Here we search for the biaxial strain in the (001) plane that gives LaS (rock salt) a phonon-limited resistivity at 300 K of 13.5 μΩ cm, to within 0.2 μΩ cm. The calculations are done with PBEsol, using the unnamed plane-wave code. Only the following settings are open to us for calculations: -2, -1, 0, +1 and +2 %. Any answer must come from one of these.

We begin at 0 %. This first run gives 14.4 μΩ cm. The result is higher than we want, but one run cannot tell us the direction to take. We therefore make a second run at -2 %, which gives 13.0 μΩ cm. A linear estimate from the last two runs puts the target at about -1.3 %. The nearest setting we can use is -1 %, which gives 13.6 μΩ cm. This is close enough to the target of 13.5 μΩ cm, so the search ends after three runs.